The question for this entry: at which biaxial strain in the (001) plane does the maximum zone-centre phonon frequency without LO shift of Al3CuP2Se2 (P-4m2) reach 437 cm⁻¹, within 1 cm⁻¹? We answer it with PBEsol calculations in the unnamed plane-wave code. Runs are possible only at -1, 0, +1 and +2 %.

At 0 % the result is 444 cm⁻¹.

Above target. To learn which way the value moves, we run at +1 % as well and obtain 437 cm⁻¹.

This is close enough to the target of 437 cm⁻¹, and the search stops after two runs.